Among 9 films with (001) faces that contain oxygen, a crystal with an electron affinity of 4.1 eV ± 0.2 eV is sought. Candidates are calculated one by one with r2SCAN in VASP. The calculations used structures previously relaxed with PBEsol.

The band gap of each candidate, known from earlier calculations, is listed below.

```
candidate         crystal structure                    film  band gap (eV)
SiO2(001)                         –   9 Å, O at the surface           4.23
Li2CO3(001)                    C2/c                   5.6 Å           5.77
AlPO4(001)                     P2_1                   4.5 Å           6.40
SiGeN2O(001)                   P2_1                   9.6 Å           3.19
Mg4Sb2O(001)                 I4/mmm                  21.6 Å           0.15
Ca3Mo3Se4O8(001)                  –  8 Å, Se at the surface           1.16
SrO(001)                  rock salt                  15.4 Å           2.98
ZrGeSO3(001)                      –  10 Å, S at the surface           1.50
MgO(001)                  rock salt                   4.2 Å           4.01
```

Trend for films with (001) faces that contain oxygen from earlier results: larger band gap, mostly smaller electron affinity. The search follows this trend. The search begins with SrO(001), for which the calculated electron affinity is 0.7 eV. Too low. Moving to a smaller band gap, Mg4Sb2O(001) (0.15 eV) is calculated next and gives 4.2 eV. This meets the target within the tolerance, and the search among the crystals ends here.